We screen 11 crystals that contain sodium for a density of 2.53 g/cm³, with a tolerance of 0.10 g/cm³. Each calculation uses PBE in the unnamed code and treats a single candidate.

The table below lists the known mean atomic mass of each candidate.

```
candidate         structure  mean atomic mass (u)
NaInTe               P4/mmm                  88.5
Na2Hf2Cd             I4/mmm                 103.1
Na3AlO3                 P-1                  20.6
NaC4                   Pmmm                  14.2
NaWF3      cubic perovskite                  52.8
NaInTe                 Pmmm                  88.5
NaF               NiAs type                  21.0
NaI                wurtzite                  74.9
Na7Ta                P4/mmm                  42.7
NaCr                 P4/mmm                  37.5
NaSe3                I4/mmm                  65.0
```

Among crystals that contain sodium, those with a higher mean atomic mass mostly have a higher density, according to earlier results. The search uses this trend.

We start with NaInTe (P4/mmm), which gives 3.32 g/cm³. This exceeds the target. The next candidate has a lower mean atomic mass. We choose NaI, with 74.9 u, which yields 2.72 g/cm³. We draw a straight line through the last two results. It places the target near a mean atomic mass of 70.6 u. The nearest remaining candidate, NaSe3 at 65.0 u, gives 4.98 g/cm³. NaSe3 departs from the expected trend. Its result lies further from the target. Other factors besides the mean atomic mass must matter. Since the value is above the target, we try NaC4, with a lower mean atomic mass of 14.2 u. This gives 2.23 g/cm³. A straight line through the last two results puts the target at a mean atomic mass of about 19.7 u. Among the remaining candidates, Na3AlO3 comes nearest, at 20.6 u. It gives 2.44 g/cm³. The search is complete after five runs, as this crystal meets the target within the tolerance.